Among 9 crystals of four elements, find one with a minimum direct gap of 2.2 eV to within 0.1 eV. Each candidate needs its own PBEsol calculation in VASP. Each candidate's volume per atom is already known from earlier work. Here they are.

```
candidate   structure  volume per atom (Å³)
MgCd2HgTe4         Cm                 34.11
BeCd2SeS2        P3m1                 22.14
CsAgPb2I6      P4/mmm                 46.81
K2SI3Br3          R3m                 33.50
Ca2ScBiO6         R-3                 13.19
BaSrHf2O6       Fm-3m                 14.05
Al2BSbAs2        Imm2                 21.29
Sr6BiPN2        Fm-3m                 26.54
HfAg2PbS4        C2/m                 22.02
```

Earlier work on crystals of four elements helps here. In those crystals, the minimum direct gap mostly falls as the volume per atom rises. So we pick candidates accordingly.

BaSrHf2O6 comes first. Its minimum direct gap is 3.6 eV.

The result is above the target. We move to Sr6BiPN2, with a larger volume per atom of 26.54 Å³. Its result is 0.3 eV.

A straight line through the last two results puts the target at a volume per atom of about 19.35 Å³. Of the candidates left, Al2BSbAs2 comes nearest, at 21.29 Å³, and it gave 1.3 eV.

After three runs, the search stops without finding the crystal. The results and the guiding rule point to a volume per atom between 14.05 Å³ and 21.29 Å³. No candidate left untried lies in that interval. The nearest was Al2BSbAs2, with 1.3 eV.